The mean nearest-neighbour distance of Si (diamond) should come to 2.3353 Å, within 0.0020 Å. The question is which biaxial strain in the (111) plane achieves this, and PBEsol calculations in VASP settle it. The calculations could be run only at -2.4, -1.2, 0, +1.2 and +2.4 %.

The search begins at −2.4 %, which gives 2.3178 Å. A known effect guides the next step: stretching a crystal usually moves its atoms apart. The value so far is too low. So the search moves to 0 %. That run gives 2.3535 Å. A linear estimate from the last two runs puts the target near −1.2 %. We run at −1.2 %, the nearest setting. The result is 2.3353 Å. That counts as a match for 2.3353 Å. The search stops after three runs.